## Finding the biaxial strain in the (0001) plane that gives La2O3 (P-3m1) a desired maximum zone-centre phonon frequency without LO shift

For La2O3 (P-3m1), we searched for the biaxial strain in the (0001) plane that brings the maximum zone-centre phonon frequency without LO shift to 438.25 cm⁻¹, allowing a deviation of 0.60 cm⁻¹, using r2SCAN as implemented in the unnamed plane-wave code. Runs are available at -3, -1.5, 0, +1.5 and +3 % and at no other settings.

A first run at 0 % returns 441.17 cm⁻¹. Since the result is too high and one run alone does not show the direction, a second run followed at +1.5 %. It yields 438.35 cm⁻¹. This meets the target of 438.25 cm⁻¹ within the tolerance, which concludes the search.